Among 8 films with (001) faces that contain bromine, one with an electron affinity of 1.6 eV within 0.1 eV is sought. Candidates are calculated one after the other with PBEsol using Quantum ESPRESSO. The mean nearest-neighbour distance of each candidate is known from earlier calculations and is listed in the following table.

| candidate | crystal structure | film | mean nearest-neighbour distance (Å) |
|---|---|---|---|
| RbBr(001) | – | 10 Å, Rb at the surface | 3.40 |
| NaBr(001) | rock salt | 5.9 Å | 2.91 |
| LiBr(001) | rock salt | 13.5 Å | 2.65 |
| RbAg2Br3(001) | – | 10 Å, Ag at the surface | 2.92 |
| NaBrO3(001) | P2_13 | 13.3 Å | 1.82 |
| RbK2Br3(001) | – | 10 Å, K at the surface | 3.31 |
| Na5Br2Cl3(001) | C2/m | 12.8 Å | 2.76 |
| Cs2RbBr3(001) | – | 10 Å, Cs at the surface | 3.42 |

In selecting candidates, use is made of the observation, based on earlier results for films with (001) faces that contain bromine, that a larger mean nearest-neighbour distance is mostly associated with a smaller electron affinity.

The calculation for Cs2RbBr3(001), taken first, gives 1.2 eV. Since the result falls short of the target, the next candidate is chosen with a smaller mean nearest-neighbour distance. This is RbBr(001), with a mean nearest-neighbour distance of 3.40 Å, and its calculation yields 1.6 eV. This crystal is therefore the one that was sought, and the search ends after two runs.